Among 10 crystals of three elements, one with a maximum zone-centre phonon frequency without LO shift of 159.25 cm⁻¹ (tolerance 20.00 cm⁻¹) is sought. The maximum zone-centre phonon frequency without LO shift is calculated candidate by candidate using optB88-vdW in CP2K. Earlier calculations give the following volume per atom for the candidates:

```
candidate  structure  volume per atom (Å³)
Hf2CN4         P-3m1                  12.3
ZnSnSb2        P-4m2                  33.4
HgCdSe2         P3m1                  30.6
Zn2NiPd         Pmmm                  13.4
CdPbS2        P4/mmm                  24.5
Li2AlAg        F-43m                  15.9
TiTaN2         P-3m1                  10.4
GeSeS           P2/m                  22.1
KNbO3            R3m                  13.3
Al2TeSe2         R3m                  24.3
```

Earlier results for crystals of three elements show that those with a larger volume per atom mostly have a lower maximum zone-centre phonon frequency without LO shift, which guides the choice of candidate.

The first candidate is GeSeS, with a maximum zone-centre phonon frequency without LO shift of 323.75 cm⁻¹. The value is above the target. The next candidate has a larger volume per atom: CdPbS2, at 24.5 Å³, which gives 168.97 cm⁻¹. This is the crystal being sought, so the search ends here.